**How the biaxial strain in the (111) plane must be set to reach the wanted minimum direct gap in NaBr (rock salt)**

Task: determine the biaxial strain in the (111) plane for which the minimum direct gap of NaBr (rock salt) equals 3.60 eV to within 0.01 eV, using LDA calculations in Elk. Structural relaxation had been carried out beforehand with r2SCAN. We may carry out runs at 0, +1, +2 and +3 % and at no intermediate or additional settings.

At +2 % the result is 3.68 eV. Too high, but the direction cannot be judged from one point. A second run at 0 % gives 3.85 eV.

A straight line through the two latest results meets the target near +2.9 %, so the next run is at +3 %: 3.60 eV. This falls within the tolerance, which ends the search.